The target was a density of states near the Fermi level of 0.327 states/eV per atom, within 0.020 states/eV per atom, among 10 crystals of space group P2/m. Calculations used PBE in CP2K, one candidate at a time. The crystal structures had been relaxed with PBEsol before these calculations.

Known values of the mean atomic mass for the candidates were as follows.

```
candidate     mean atomic mass (u)
TaNbW2                         160
FeNiP4                          40
In2Au3Pd2Sb3                   140
ZnReS4                          63
AlNiCu2                         53
HfTiV2N4                        48
CrCoB8                          20
LiScNbS4                        39
MnCrB8                          19
Ta5Nb                          166
```

For crystals of space group P2/m, earlier results indicated that the density of states near the Fermi level was mostly higher when the mean atomic mass was higher. Candidates were picked on that basis. Candidate 1, In2Au3Pd2Sb3, gave a density of states near the Fermi level of 0.407 states/eV per atom. Since the value exceeded the target, ZnReS4 was chosen for its lower mean atomic mass of 63 u. Its result was 0.470 states/eV per atom. With ZnReS4 the result moved away from the target, contrary to the rule of thumb. More than the mean atomic mass was involved, so the search went on. Since the value exceeded the target, LiScNbS4 was chosen for its lower mean atomic mass of 39 u. Its result was 0.316 states/eV per atom. The match was found here, after three runs.